The question is at which biaxial strain in its plane the film height of ZrSn3S8 (single layer) reaches 3.020 Å, within 0.009 Å. Calculations with r2SCAN in GPAW answer it. Calculations are available only at -2.4, -1.2, 0, +1.2 and +2.4 %.

A first calculation at -2.4 % gives 3.065 Å. The value from the first run, made at an extreme setting, exceeds the target. With the search thus confined to one side, -1.2 % follows and gives 3.020 Å. The result meets the target of 3.020 Å within the tolerance, so the search stops here.